Target minimum direct gap among crystals of three elements

The minimum direct gap was to come to 4.1 eV, within 0.2 eV, for one of 15 crystals of three elements. The candidates were calculated singly with r2SCAN+rVV10 in VASP. Before these calculations, the structures had been relaxed with r2SCAN. Known values of the mean atomic mass for the candidates were as follows:

| candidate | mean atomic mass (u) |
|---|---|
| LaCrSe3 (R-3c) | 85.6 |
| Ba5SeS4 (C2/m) | 89.4 |
| Sr2TiO4 (I4/mmm) | 41.0 |
| Rb2SnCl6 (Fm-3m) | 55.8 |
| InTlSe2 (I4/mcm) | 119.3 |
| GaHO2 (Pnnm) | 25.7 |
| Cd2TeSe (Pmn2_1) | 107.8 |
| ZnGa2S4 (I-4) | 47.6 |
| SiGeSn2 (P2_1/m) | 84.5 |
| AgSbS2 (C2/c) | 73.4 |
| WSnO4 (Pnna) | 61.1 |
| Mg4Zn3O7 (R3m) | 29.0 |
| Ga3SbN4 (Cm) | 48.4 |
| Sc4AlN5 (R-3m) | 27.7 |
| Hf3SnO8 (P-43m) | 65.2 |

Earlier results for crystals of three elements showed that those with a higher mean atomic mass mostly had a smaller minimum direct gap. This guided the choice of candidates.

1. Sc4AlN5 came first and gave a minimum direct gap of 1.7 eV.
2. Since the value fell short of the target, GaHO2, with its lower mean atomic mass of 25.7 u, was taken next, giving 4.2 eV.

Its result matched 4.1 eV within the tolerance, which made it the crystal looked for.